The search covers 15 crystals that contain zirconium and looks for an effective hole mass of 0.65 mₑ, allowing 0.07 mₑ. Candidates are calculated singly with LDA, using VASP. These calculations start from structures relaxed in a preceding step with PBE. The following table gives the band gap of the candidates, taken from calculations made earlier.

| candidate | structure | band gap (eV) |
|---|---|---|
| Sr2ZrPbO6 | C2/m | 1.95 |
| ZrO2 | Pbcn | 4.15 |
| ZrSiN2O | Cm | 2.62 |
| ZrTi2Pb3O9 | P4mm | 1.73 |
| ZrSi2GeN4O2 | P1 | 3.09 |
| ZrHfSn2O8 | Cmm2 | 2.36 |
| Zr3N4 | Fd-3m | 0.50 |
| ZrHfGe2O8 | Cmm2 | 2.18 |
| Sc2ZrHfO7 | Cmc2_1 | 2.89 |
| ZrHfSi2O8 | Cmm2 | 2.73 |
| CaZr2SnO6 | Pmm2 | 2.82 |
| Ba3ZrTiSnO9 | Amm2 | 2.49 |
| ZrHfSn2O8 | Pmmm | 1.66 |
| ZrHf3O8 | P1 | 3.93 |
| ZrS2O6 | Pa-3 | 3.38 |

Since, among crystals that contain zirconium, the effective hole mass has mostly been larger where the band gap is larger, the workflow takes this into account when choosing the next candidate.

1. For Sc2ZrHfO7, the first crystal calculated, the effective hole mass is 1.48 mₑ.
2. Since the result lies above the target, a crystal with a smaller band gap is taken next: ZrHfSn2O8 (Pmmm), at 1.66 eV, which gives 1.71 mₑ.
3. For ZrHfSn2O8 (Pmmm) the value moved away from the target, which the rule of thumb did not predict. The band gap therefore does not decide the outcome alone, and the search continues. With the last result too high, Zr3N4 is chosen next for its smaller band gap of 0.50 eV. Its calculation gives 0.63 mₑ.

The result matches the target of 0.65 mₑ within the tolerance, so the search stops with this crystal.